## Matching a target volume per atom among crystals that contain boron

Among 12 crystals that contain boron, which one reaches a volume per atom of 29.43 Å³, within 0.50 Å³? Calculations with PET-OMAD-S in UPET 0.3.1 go through them one at a time. For every candidate, the mean atomic mass is known in advance, as the table shows.

```
candidate   structure  mean atomic mass (u)
In3BSb4         P-43m                105.29
AlIn2BAs4          Cm                 70.89
Ga2InBN4           Pm                 40.14
ScVB2          Pmn2_1                 29.38
HfV2B6           R-3m                 38.36
Sc2BN3           C2/m                 23.79
ScZrBC2          Cmcm                 34.20
B4P3N              Cm                 18.77
Hf3AlB8        P6/mmm                 54.08
CuBSe2           P3m1                 58.07
NaAgB2Se4        I422                 58.55
Al3Ga2BAs6       P3m1                 56.73
```

Previous results for crystals that contain boron point to a simple pattern. Where the mean atomic mass is higher, the volume per atom is mostly larger as well, and the search follows that. We start with AlIn2BAs4. Its volume per atom comes out at 22.75 Å³. Below target. Next is In3BSb4, chosen for its higher mean atomic mass (105.29 u), and it gives 29.57 Å³. That is a match, which ends the search after two runs.